Worked exercise: from a list of 14 films that contain aluminium, identify one with an electron affinity of 2.0 eV, give or take 0.1 eV. The calculations use HSE06 in VASP and are done one by one. The crystal structures had been relaxed beforehand with PBEsol. Earlier calculations have provided the band gap for every candidate. These are collected in the following table.

```
candidate,crystal structure,film,band gap (eV)
AlSb(110),zinc blende,17.4 Å,1.262
AlIn4Sb3As2(010),Cm,6.7 Å,0.772
ScAlN2(10-10),R-3m,5.3 Å,1.185
AlInAsP(11-20),P3m1,6.1 Å,1.729
Zn7Al7Sb2P5S7(11-20),–,"13 Å, Sb at the surface",2.253
Ba9Al2GaN9(0001),–,"8 Å, Al at the surface",1.408
YAl4N5(100),C2/m,13.0 Å,1.262
AlGa2Sb2As(010),Imm2,4.2 Å,1.774
Al2O3(0001),R-3c,10.8 Å,6.409
Al2S3(0001),R-3c,10.9 Å,2.196
LiAlO2(001),P4_12_12,9.4 Å,5.456
AlGa4P5(11-20),R3m,7.7 Å,1.922
AlGaSbAs(11-20),P3m1,4.2 Å,2.280
AlGaSbP(11-20),P3m1,16.4 Å,1.096
```

Earlier results for films that contain aluminium show that those with a larger band gap mostly have a smaller electron affinity. We use this to guide the choice. The first candidate is ScAlN2(10-10), whose electron affinity comes out at 3.8 eV. To bring the value down, we move to AlGaSbAs(11-20), whose band gap of 2.280 eV is larger. Its result is 3.6 eV. That is too high, so we turn to a crystal with a larger band gap: LiAlO2(001), whose band gap is 5.456 eV. It gives 2.0 eV. That matches the target of 2.0 eV, so this crystal is the one sought.